The task is to pick from 12 single layers the one whose in-plane Young's modulus is 94.0 N/m, to within 3.0 N/m. Each candidate in turn is calculated with PBEsol, using GPAW.

Each candidate's mean nearest-neighbour distance, taken from earlier calculations:

```
candidate  mean nearest-neighbour distance (Å)
YTeI                                     3.016
ZrS2                                     2.547
PbBrF                                    2.726
AlP                                      2.267
Pb2SeS                                   2.726
Cs2Se                                    3.470
Si7C                                     2.016
CaAl2S4                                  2.296
MgAl2S4                                  2.266
GeBi2Te4                                 2.998
ZrSeS                                    2.587
PbSe                                     2.786
```

Among single layers, those with a larger mean nearest-neighbour distance mostly have a lower in-plane Young's modulus, according to earlier results. The search follows this.

Pb2SeS is tried first. Its in-plane Young's modulus is 44.7 N/m. The result falls short of the target, so a smaller mean nearest-neighbour distance is needed. MgAl2S4 has 2.266 Å and gives 109.5 N/m. With a straight line through the last two results, we expect the target near a mean nearest-neighbour distance of 2.376 Å. We take CaAl2S4 (2.296 Å) and get 95.5 N/m. So this crystal is the one. The search took three runs.